# Target volume per atom of SiSn (P-6m2) and the corresponding biaxial strain in the (0001) plane

At what biaxial strain in the (0001) plane does SiSn (P-6m2) have a volume per atom of 27.0 Å³, within 0.1 Å³? This is determined by calculation, using r2SCAN in GPAW. Calculations can only be run at the following settings: 0, +0.75, +1.5 and +2.25 %.

The first run, at +1.5 %, gives 27.8 Å³.

The value so far is too high. Since stretching a crystal usually gives it more volume, the next setting is 0 %, on the side this indicates. It gives 27.1 Å³. This meets the target of 27.0 Å³ within tolerance. The search is complete after two runs.